# Finding a target band gap among crystals with the wurtzite structure

We look for a crystal with a band gap of 2.11 eV within 0.10 eV among 12 crystals with the wurtzite structure. Each candidate gets its own HSE06 calculation in VASP. The calculations start from structures already relaxed with PBE.

For each candidate, the mean atomic mass is already known:

| candidate | mean atomic mass (u) |
|---|---|
| BSb | 66.3 |
| HgTe | 164.1 |
| AlSb | 74.4 |
| AgCl | 71.7 |
| AlP | 29.0 |
| HgS | 116.3 |
| GeC | 42.3 |
| ZnSe | 72.2 |
| BAs | 42.9 |
| GeSn | 95.7 |
| AlAs | 51.0 |
| AlN | 20.5 |

To choose candidates, we use a trend from earlier results: among crystals with the wurtzite structure, a higher mean atomic mass mostly comes with a smaller band gap.

First we compute HgTe and find a band gap of 0.00 eV. We need a lower mean atomic mass and take HgS, with 116.3 u. It returns 0.41 eV. The result falls short of the target. Next comes AgCl, whose mean atomic mass is lower at 71.7 u, and it yields 2.78 eV. A straight line through the last two results places the target at a mean atomic mass of about 84.3 u. Among the remaining candidates, AlSb comes nearest, with 74.4 u, and gives 1.60 eV. Since the value is too low, we choose ZnSe, with a lower mean atomic mass of 72.2 u, and obtain 2.32 eV. To meet the target of 2.11 eV, the wanted crystal should have a mean atomic mass between 72.2 u and 74.4 u, as the rule and the results so far indicate. No candidate that remains untried lies there. The search ends with ZnSe nearest, at 2.32 eV.